Which of 16 crystals that contain tantalum has a transverse speed of sound of 2.0 km/s, within 0.1 km/s? To find out, we calculate the transverse speed of sound with PET-MAD-S 1.6 in UPET, one candidate at a time. To guide the search, the mean atomic mass of each candidate is listed below:

```
candidate,mean atomic mass (u)
TaVSi2 (R-3m),72.0
TaRuGe (P-6m2),118.2
Hf4TaNb2C7 (Cm),83.2
TaNb5P6 (Imm2),69.3
Zr2TaSi3C6 (P3m1),43.3
Ta3Nb2 (I4/mmm),145.7
Hf2TaSi3C6 (P3m1),57.9
Ta2Cl (C2/m),132.4
TiTaAl4 (Amm2),56.1
TaNbMo4 (Cmmm),109.6
Ti4TaW3C4 (Cm),81.0
Ta2Nb2WC5 (R-3m),79.2
TaNbC2 (Fd-3m),74.5
Ta3WC4 (R-3m),96.8
Ta2Si3Ge (P4mm),86.5
Ta3V2C5 (C2/m),70.5
```

Earlier results for crystals that contain tantalum offer a useful guide: those with a higher mean atomic mass mostly have a lower transverse speed of sound. First up is TaNbC2, and its transverse speed of sound is 3.4 km/s. That is too high, so the next pick has a higher mean atomic mass: Ta2Cl, at 132.4 u. It gives 2.0 km/s. This crystal fits the target of 2.0 km/s, and the search ends here.